Finding the biaxial strain in the (0001) plane that gives BiFeO3 (R3c) a wanted density

For BiFeO3 (R3c), we search for the biaxial strain in the (0001) plane that yields a density of 8.356 g/cm³, allowing a deviation of 0.010 g/cm³. Each trial is a calculation with PBEsol in VASP 6.6.1. The settings available for the runs are limited to 0, +0.75, +1.5 and +2.25 %.

A first calculation at 0 % returns 8.586 g/cm³.
The result up to this point is too high. It is known that stretching a crystal usually lowers its density, so the setting has to be shifted accordingly, and with +0.75 % the calculation gives 8.512 g/cm³.
A linear estimate from the last two runs places the target at roughly +2.33 %, so the next run is at the nearest available setting, +2.25 %. It gives 8.362 g/cm³.
With this result inside the tolerance, the search stops, having taken three runs in total.